Suppose we need YAs (rock salt) with a Debye temperature of 338.93 K, within 4.00 K. Which share of As replaced by P achieves this? Calculations with PET-OMAD-S in UPET 0.3.1 will tell. Calculations are available only at the following settings: 0, 25, 50, 75 and 100 %.

To start, we try 25 %, which gives 348.97 K.

So far the value is above the target. A second point at 75 % gives 382.05 K.

Next, a straight line through the two latest points suggests about 10 %. The nearest available choice, 0 %, yields 338.75 K.

Since this result is within the tolerance of the target, no further run is needed.